Search among films that contain phosphorus for a target work function

Using PBEsol in VASP 6.6.1, we calculate the work function of 11 films that contain phosphorus one by one until one reaches 3.49 eV within 0.07 eV.

Known mean nearest-neighbour distance of the candidates, from earlier calculations:

| candidate | crystal structure | film | mean nearest-neighbour distance (Å) |
|---|---|---|---|
| SrZrPI(11-20) | R3m | 4.0 Å | 2.708 |
| Ta2AsP(010) | Imm2 | 6.8 Å | 2.502 |
| PtP2(001) | Pa-3 | 8.5 Å | 2.236 |
| NbP2(100) | C2/m | 3.9 Å | 2.312 |
| LaIrP(110) | I4_1md | 7.3 Å | 2.524 |
| WP2(010) | Cmc2_1 | 11.1 Å | 2.274 |
| Ni3As2P(10-10) | – | 9 Å, P at the surface | 2.338 |
| CdSnAsP(11-20) | R3m | 6.4 Å | 2.509 |
| TaNb2P3(010) | Cc | 14.1 Å | 2.475 |
| WP(110) | I4_1md | 4.5 Å | 2.417 |
| CaCo2AsP(101) | – | 7 Å, P at the surface | 2.318 |

Earlier results show that for films that contain phosphorus the mean nearest-neighbour distance and the work function mostly move in opposite directions: a larger mean nearest-neighbour distance, a smaller work function. The choice follows this rule.

1. We start with Ta2AsP(010). Its work function comes out as 4.78 eV.
2. Too high. We move to a larger mean nearest-neighbour distance and take SrZrPI(11-20) (2.708 Å), which gives 2.77 eV.
3. Too low. We move to a smaller mean nearest-neighbour distance and take LaIrP(110) (2.524 Å), which gives 3.50 eV.

This crystal fits the target within tolerance, so the search stops here.